For LiH (rock salt), runs with G0W0@LDA in ABINIT were used to locate the pressure that gives a band gap of 4.491 eV ± 0.020 eV. Structural relaxation was carried out separately, with PBEsol, before the properties were computed. Calculations are available only at the following settings: 0, 5, 10 and 20 GPa.

At 10 GPa, the initial calculation yields 4.396 eV.

As the result falls short of the target and its dependence is not yet known, a further run is made at 0 GPa. It gives 4.617 eV.

A linear estimate from the last two results places the target near 5.7 GPa. The closest setting, 5 GPa, gives 4.504 eV.

This value lies within the tolerance of the target, and the search stops after three runs.